Here is how I looked for the biaxial strain in the (001) plane that brings the volume per atom of Zn5Te4Se (Imm2) to 27.48 Å³, within 0.03 Å³. All runs used r2SCAN in VASP. Only 0, +0.75, +1.5 and +2.25 % are available as settings for these runs.

The run at 0 % came first, with 27.32 Å³. With the current value too low, and given that stretching a crystal usually gives it more volume, the sensible next step was +0.75 %. It produced 27.49 Å³. That was close enough, so the search ended after two runs.